Finding the strain along [001] under uniaxial stress that gives WAs2 (Cmc2_1) a target volume per atom

To find the strain along [001] under uniaxial stress that brings the volume per atom of WAs2 (Cmc2_1) to 16.73 Å³ (within 0.01 Å³), I ran a series of PBEsol calculations with GPAW. The settings available are -1.5, -1, -0.5 and 0 %. No other values can be run.

I started at 0 %, which gives 16.81 Å³.
The value so far is too high. Since stretching a crystal usually gives it more volume, the next setting to try is −0.5 %, and that gives 16.77 Å³.
From the last two results, a straight line hits the target at roughly −1.00 %. The nearest setting, −1 %, gives 16.73 Å³.
That is within the tolerance, so the search stops here.

Here is the full list of runs, in the order I ran them:

| strain (%) | volume per atom (Å³) |
|---|---|
| 0 | 16.81 |
| −0.5 | 16.77 |
| −1 | 16.73 |